The biaxial strain in the (10-10) plane at which the density of Ge4Sn3C (P3m1) attains 5.673 g/cm³, to within 0.008 g/cm³, is to be determined. For this purpose, calculations are carried out with PBE using GPAW. The settings open to calculation are restricted to -2.25, -1.5, -0.75 and 0 %.

The first run, at -1.5 %, gives 5.619 g/cm³.

The value obtained so far is too low. Since stretching a crystal usually lowers its density, the next run is made at -2.25 %, which gives 5.673 g/cm³.

This value lies within the tolerance of the target, so the search is concluded after two runs.